# MgF2 (rutile): finding the biaxial strain in the (001) plane for a given density

Which biaxial strain in the (001) plane gives MgF2 (rutile) a density of 3.126 g/cm³, within 0.004 g/cm³? Runs with PBE+D3(BJ) in GPAW 26.7.0 settle this. Only -1, -0.5, 0, +0.5 and +1 % may be used as settings for the runs.

The first run, at 0 %, gives 3.107 g/cm³.

At present the value is too low. It is known that stretching a crystal usually lowers its density, so the search moves to -0.5 %. This gives 3.127 g/cm³. That lies within the tolerance, and the search is complete after two runs.